Si3Ge2Sn (P3m1): vary biaxial strain in the (0001) plane until the density is 3.96 g/cm³ (tolerance 0.01 g/cm³). Calculated with PET-OMat-S using UPET 0.3.1. Runs are available only at 0, +1.2, +2.4 and +3.6 %.

Initial setting +2.4 %, result 3.88 g/cm³. The result is too low, and stretching a crystal usually lowers its density. That points to +1.2 %, which was run next and gives 3.96 g/cm³. This is within the tolerance around the target of 3.96 g/cm³, so the search ends here after two runs.